# Worked example: a target band gap among sheets that contain germanium

Task: search 12 sheets that contain germanium for a band gap of 1.116 eV within 0.070 eV, running rVV10 in the unnamed code for one candidate at a time.

From earlier calculations, the candidates have the following values of mean nearest-neighbour distance.

| candidate | form | mean nearest-neighbour distance (Å) |
|---|---|---|
| GeSnSe2 | single layer | 2.66 |
| GeSb2Te4 | single layer | 3.02 |
| GeSnF4 | 2 layers | 2.02 |
| Ga2GeTe4 | single layer | 2.83 |
| TiGeO3 | 2 layers | 1.93 |
| Ge2Te3 | single layer | 2.68 |
| InGeBiTe4 | single layer | 3.02 |
| GeS | single layer | 2.44 |
| Ge3SnSe2S2 | single layer | 2.53 |
| Ge2SeS | 3 layers | 2.51 |
| Ge4NClF4 | 2 layers | 1.99 |
| TiGeTe6 | single layer | 2.83 |

For sheets that contain germanium, earlier results show that those with a larger mean nearest-neighbour distance mostly have a smaller band gap, so the choice follows mean nearest-neighbour distance.

The first candidate is GeS, with a band gap of 1.751 eV. To bring the value down, we choose a larger mean nearest-neighbour distance. GeSnSe2 has 2.66 Å and gives 1.077 eV. This is the one looked for. It agrees with 1.116 eV within the tolerance.